Search for the biaxial strain in the (10-10) plane that yields a specified in-plane stress in TiCoGe (P-62m)

Runs at different values of the biaxial strain in the (10-10) plane were performed with MACE-MPA-0 in MACE in order to bring the in-plane stress of TiCoGe (P-62m) to -1.4 GPa, within 0.3 GPa. Runs can be carried out at -1, -0.5, +0.5 and +1 % and at no other settings.

The first calculation, at +1 %, gives 2.5 GPa.

It is known that more stretching needs more tensile stress. With the value so far too high, -0.5 % was therefore calculated next, giving -1.3 GPa.

The result therefore agrees with the target of -1.4 GPa within the tolerance, so no further runs were made. In total, two runs were required.